Searching crystals of space group C2 for a target effective hole mass

Using PBE in the unnamed plane-wave code, we calculate the effective hole mass of candidates from a set of 10 crystals of space group C2, one at a time, until one lies within 0.1 mₑ of 1.9 mₑ.

For each candidate, the minimum direct gap is known from previous calculations:

```
candidate  minimum direct gap (eV)
SrAg4SnO4                      1.7
ZnHg2Se3                       1.0
YSc4AlN6                       1.1
ScInSi2O7                      3.5
LuB3O6                         5.3
YSc4GaN6                       1.3
YSc4InN6                       1.5
Sn3Se2O4                       0.9
Ge4Se7S                        1.8
ZnSi2SnO7                      3.1
```

We can use a trend from earlier results here. For crystals of space group C2, those with a larger minimum direct gap mostly also have a larger effective hole mass.

1. For YSc4AlN6, the first crystal we try, the result is 0.4 mₑ.
2. The value is below the target, so we go to a larger minimum direct gap. ScInSi2O7, with 3.5 eV, gives 2.4 mₑ.
3. The last two results give a linear estimate of about 2.9 eV for the minimum direct gap. Of the crystals still left, ZnSi2SnO7 is closest at 3.1 eV. Its result is 2.0 mₑ.

We found it: ZnSi2SnO7 comes out at 2.0 mₑ, within tolerance, after three runs.